For Ti2SnO6 (C2), the biaxial strain in the (001) plane giving a density of 2.954 g/cm³, to within 0.005 g/cm³, was sought through a series of calculations with PBEsol in the unnamed code. Calculations could be carried out only at 0, +0.5, +1 and +1.5 %.

Starting at 0 %, the calculation returned 3.054 g/cm³. It was known that stretching a crystal usually lowers its density. As the value was too high, +0.5 % was chosen next, and it gave 3.021 g/cm³. A straight line through the last two runs reached the target at about +1.52 %. The nearest available setting, +1.5 %, gave 2.957 g/cm³. The result lay within the tolerance around the target of 2.954 g/cm³, so no further run was made.